**MoS2 (single layer): setting the work function by biaxial strain in its plane**

For MoS2 (single layer), we search for the biaxial strain in its plane that gives a work function of 5.832 eV, with a tolerance of 0.006 eV. The calculations use LDA in VASP 6.6.1. Runs can only be done at the following settings: -1, -0.5, 0, +0.5 and +1 %.

The first setting is 0 %, which gives 5.901 eV. Since the value is too high and one run gives no direction, we try +0.5 % next, which gives 5.930 eV. A straight line through the last two runs reaches the target at about −1.19 %. The nearest setting available is −1 %, which gives 5.830 eV. This is within the tolerance of the target, so the search stops here.